### Finding a crystal with a chosen mean nearest-neighbour distance among crystals of three elements

Among 13 crystals of three elements, we search for one with a mean nearest-neighbour distance of 1.83 Å within 0.04 Å, calculating each candidate separately with PBE in GPAW 26.7.0. The following table gives the known mean atomic mass of each candidate.

| candidate | structure | mean atomic mass (u) |
|---|---|---|
| TaVTe8 | P422 | 125.3 |
| Pd4SiGe3 | Pm | 84.0 |
| AlGa2In | Pmmm | 70.3 |
| Ta2NbN3 | R32 | 82.8 |
| KAlH4 | I-4m2 | 11.7 |
| Al3AsN2 | P3m1 | 30.6 |
| Hf2TeS3 | Ima2 | 96.8 |
| Ba2CuS3 | P-6 | 72.4 |
| SiGeO4 | P2/c | 27.5 |
| CeAsS | P4/nmm | 82.4 |
| TlCuO | Cmme | 94.6 |
| MgAgP | Pnma | 54.4 |
| FeCoNi | Pmm2 | 57.8 |

Among crystals of three elements, a higher mean atomic mass has mostly come with a larger mean nearest-neighbour distance in earlier results. The search used this to decide which candidate to try.

CeAsS is calculated first, with a result of 2.84 Å. Too high, so a crystal with a lower mean atomic mass is tried: KAlH4, at 11.7 u, which gives 1.83 Å. This is within the tolerance, and the search ended after two runs with this crystal.